The aim was to find the pressure at which the elastic constant C33 of NbP (I4_1md) reached 275 GPa, within 3 GPa. This was answered with PBEsol calculations in VASP. Only the settings 0, 3, 6 and 12 GPa were available for the runs.

The run at 12 GPa came first and gave 327 GPa.
With the first run already at the end of the available settings and its result too high, only one side was left to search. The run at 3 GPa followed and gave 288 GPa.
A linear estimate from the last two runs put the target at about 0.0 GPa. The run was made at 0 GPa, the nearest available, and gave 274 GPa.
This was close enough to 275 GPa, and the search was closed after three runs.